The aim is to find, among 14 single layers, one with an ionisation energy of 5.55 eV, within 0.08 eV. Candidates are calculated one by one with PBE+D4 in VASP. Structures come from a prior relaxation with PBE+D3(BJ).

Earlier calculations provide these band gaps for the candidates:

```
candidate,band gap (eV)
Bi2Te2Se,0.9
Bi2Sb2Te3Se3,0.7
P2Se3,1.8
CuTe2Cl,0.9
BiBr3,3.0
GaSe,2.0
BiSbTe3,0.9
AlBr3,4.0
BiSbS2I2,1.6
GaTe,1.5
Bi3SbTe6,0.9
Sb2Te3,0.7
BiSb3Te4Se2,0.7
In3Se2S,1.7
```

Among single layers, earlier results link a larger band gap to a higher ionisation energy in most cases. The search uses this. Candidate one is In3Se2S, at 6.09 eV. Since the result lies above the target, Bi2Te2Se comes next, with a smaller band gap of 0.9 eV. Its value is 5.35 eV. Too low, so the search moves to a larger band gap and takes GaTe (1.5 eV), which yields 5.32 eV. Contrary to the rule, the result for GaTe is further from the target. Other factors besides the band gap play a part, and the search proceeds. A larger band gap should raise the result, so BiSbS2I2 (1.6 eV) follows and gives 5.55 eV. With this result, the crystal sought is found after four runs.